# Crystals that contain silicon: search for a set formation energy

This search looked for a crystal among 13 crystals that contain silicon whose formation energy came to −2.931 eV/atom within 0.100 eV/atom, calculating each candidate in turn with PBEsol in VASP.

The following table gives the mean nearest-neighbour distance of the candidates, as found in earlier calculations.

| candidate | structure | mean nearest-neighbour distance (Å) |
|---|---|---|
| SiPbO3 | cubic perovskite | 2.0068 |
| Zr3Si3N8 | P31c | 1.8231 |
| LiLaSi3 | I4mm | 2.6044 |
| TiSi2O6 | C2 | 1.6468 |
| HfSi4GeSb8 | I-4 | 2.6336 |
| ScAlSi2O7 | C2 | 1.6980 |
| Ti2TaPtSi4 | Pmmm | 2.5346 |
| CdCuAgSiTe4 | I-4 | 2.6013 |
| SiSn3Se4S4 | P1 | 2.3434 |
| WSiGe | P4/nmm | 2.5969 |
| PtWSi | half-Heusler | 2.5461 |
| Ru3Si2 | P-3m1 | 2.4188 |
| MgCrSi | C2 | 2.4955 |

For crystals that contain silicon, earlier results showed that the formation energy was mostly higher where the mean nearest-neighbour distance was larger. The search made use of this.

Calculation began with Ru3Si2, whose formation energy came out at −0.346 eV/atom.

Since the value was above the target, the search moved to a smaller mean nearest-neighbour distance with TiSi2O6, at 1.6468 Å, which gave −2.929 eV/atom.

This crystal met the tolerance, and the search stopped after two runs.